Pressure as a means of setting the volume per atom of Al4CuPt (P4/mmm)

Using UPET 0.3.1 at the PET-MAD-S 1.6 level, we search for the pressure at which Al4CuPt (P4/mmm) attains a volume per atom of 16.06 Å³, to within 0.05 Å³. Runs are available exclusively at 0, 2, 4 and 6 GPa, and no intermediate settings were examined.

A first run is performed at 0 GPa and gives 16.66 Å³.

The result to date is too high. It is established that pressure lowers the volume per atom, so the search continues with 4 GPa, for which a value of 16.15 Å³ is obtained.

Although the last step approached the target, it fell short, so a run further on, at 6 GPa, is made. This yields 15.92 Å³.

Neither of the neighbouring settings 4 GPa and 6 GPa reproduces 16.06 Å³ within the tolerance, although their results lie on either side of it. The closest value, 16.15 Å³, is that of 4 GPa. A linear estimate between the two places the target at about 4.8 GPa.